The task is to find, among 11 crystals that contain vanadium, the one with a formation energy of -0.41 eV/atom within 0.03 eV/atom. Calculations with PET-OMat-S in UPET 0.3.1 treat the candidates one by one. For each candidate, the mean nearest-neighbour distance is already known from earlier calculations:

| candidate | structure | mean nearest-neighbour distance (Å) |
|---|---|---|
| TiVSi2Ge2 | F222 | 2.5573 |
| TaNbV2CN3 | P4mm | 2.1391 |
| BaVSb2 | I4/mmm | 3.0097 |
| Ta2NbVSi2 | P3m1 | 2.5344 |
| ZrTiVSi6 | P2 | 2.5397 |
| VCu3SeS3 | R3m | 2.2645 |
| VP | NiAs type | 2.3909 |
| TiTaV2Si4 | Pmm2 | 2.5677 |
| MgVAsP | P-6m2 | 2.5189 |
| NbVN2 | P6_3/mmc | 2.1223 |
| VFeGe | P-62m | 2.4376 |

For crystals that contain vanadium, earlier results link a larger mean nearest-neighbour distance to a higher formation energy in most cases. The choice of the next candidate follows this trend. The first result, for TiVSi2Ge2, is -0.37 eV/atom. Since the value lies above the target, the search picks MgVAsP, whose mean nearest-neighbour distance of 2.5189 Å is smaller. It gives -0.42 eV/atom. With this match, the search concludes after two runs.